Search for a target volume per atom among crystals with the rock-salt structure

Which of 13 crystals with the rock-salt structure has a volume per atom of 27.7 Å³, to within 0.6 Å³? The volume per atom is obtained candidate by candidate from PBEsol calculations in VASP.

The candidates and their previously known mean atomic mass are as follows.

```
candidate  mean atomic mass (u)
LaSe                        109
EuS                          92
ErSb                        145
GdN                          86
SiSn                         73
SnP                          75
ScTe                         86
NiSi                         43
TmSb                        145
HfB                          95
SrSe                         83
InBi                        162
HgTe                        164
```

Among crystals with the rock-salt structure, a higher mean atomic mass has in earlier results mostly gone together with a larger volume per atom, and the selection follows this relation.

Calculated first, HfB has a volume per atom of 13.7 Å³.

A result below the target calls for a crystal with a higher mean atomic mass. The next candidate, HgTe (164 u), gives 27.1 Å³.

With its result inside the tolerance, this crystal is the one sought, and no further candidates are examined.